Using SevenNet-0 in SevenNet, candidates from 11 crystals that contain barium are calculated one after another to find an elastic constant C13 of 42 GPa, within 3 GPa. Listed below is the formation energy of every candidate, as obtained in earlier calculations.

```json
[
  {"candidate": "Ba2TiNbS6 (P-3m1)", "formation energy (eV/atom)": -1.584},
  {"candidate": "BaLa2Cu2O6 (I4/mmm)", "formation energy (eV/atom)": -2.266},
  {"candidate": "BaGeO3 (P6_3/mmc)", "formation energy (eV/atom)": -2.208},
  {"candidate": "Ba2Nb3PbO9 (P4/mmm)", "formation energy (eV/atom)": -2.527},
  {"candidate": "BaZrNi2Sb2 (R3m)", "formation energy (eV/atom)": -0.713},
  {"candidate": "BaSrHfSnO6 (P4/nmm)", "formation energy (eV/atom)": -2.824},
  {"candidate": "BaCo2AsP (I4mm)", "formation energy (eV/atom)": -0.779},
  {"candidate": "BaHfFe2Si2 (P4mm)", "formation energy (eV/atom)": -0.398},
  {"candidate": "KBaI2Br (P4/mmm)", "formation energy (eV/atom)": -1.795},
  {"candidate": "BaIn2AuGe (I4mm)", "formation energy (eV/atom)": -0.500},
  {"candidate": "BaNaNb2O6 (P4/mmm)", "formation energy (eV/atom)": -2.631}
]
```

Earlier results for crystals that contain barium show that those with a higher formation energy mostly have a lower elastic constant C13, and this guides the choice.

1. For BaCo2AsP, the first candidate, the elastic constant C13 comes out as 62 GPa.
2. This is too high, so a crystal with a higher formation energy is next: BaHfFe2Si2, with -0.398 eV/atom. It gives 37 GPa.
3. The last two results, joined by a straight line, point to a formation energy near -0.474 eV/atom. Next is BaIn2AuGe, whose formation energy of -0.500 eV/atom is closest, and it gives 34 GPa.
4. Contrary to expectation, the value for BaIn2AuGe is further from the target, showing that the formation energy is not the only factor. The search continues from here. With the result too low, BaZrNi2Sb2 is chosen for its lower formation energy of -0.713 eV/atom. It yields 40 GPa.

Its value matches the target of 42 GPa within the tolerance, so the search ends here.